Finding the strain along [0001] under uniaxial stress that gives SiGe3 (P-6m2) its wanted volume per atom

This search asks at which strain along [0001] under uniaxial stress SiGe3 (P-6m2) reaches a volume per atom of 22.03 Å³, within 0.04 Å³. VASP with LDA supplies the values. Only the settings -3, -1.5, 0, +1.5 and +3 % are available for a run, and the search stays within them.

Starting at 0 %, we find 21.78 Å³.

At this point the value is too low. The next run uses +1.5 %, because stretching a crystal usually gives it more volume, and it gives 22.01 Å³. That is close enough to the target of 22.03 Å³, and the search ends here.